**What biaxial strain in the (100) plane brings the in-plane stress of Ca5Ga2As6 (Pbam) to a target value**

Which biaxial strain in the (100) plane brings the in-plane stress of Ca5Ga2As6 (Pbam) to 2.711 GPa, give or take 0.300 GPa? The calculations below, done with PBEsol in GPAW, settle it. Settings other than -2.4, -1.2, +1.2 and +2.4 % could not be run, so only those values are covered.

At -1.2 %, the first calculation comes out at -1.614 GPa.

Given that more stretching needs more tensile stress and that the result is too low, +1.2 % is next. That run returned 1.473 GPa.

From a linear estimate through the last two runs, the target should be near +2.2 %. The closest available setting, +2.4 %, gives 2.805 GPa.

That is within tolerance of the target, so the search stops here.